Tuning of the density of states near the Fermi level of Nb3B2 (P4/mbm) by share of Nb replaced by Hf

The share of Nb replaced by Hf at which the density of states near the Fermi level of Nb3B2 (P4/mbm) reaches 0.75 states/eV per atom within 0.02 states/eV per atom is sought. It is determined by PBEsol calculations with VASP 6.6.1. Results can be obtained at 0, 16.7, 50, 83.3 and 100 % and at no intermediate or additional settings.

Starting at 0 %, the result is 0.32 states/eV per atom. A result below the target was obtained at the very first setting, which lay at one end of the range. Only one direction was therefore left open, and 50 % was run next, giving 0.60 states/eV per atom. A linear estimate from the last two runs puts the target near 77 %. At 83.3 %, the closest setting available, 0.74 states/eV per atom is obtained. The target of 0.75 states/eV per atom is thus met within the tolerance, and the search is concluded after three runs.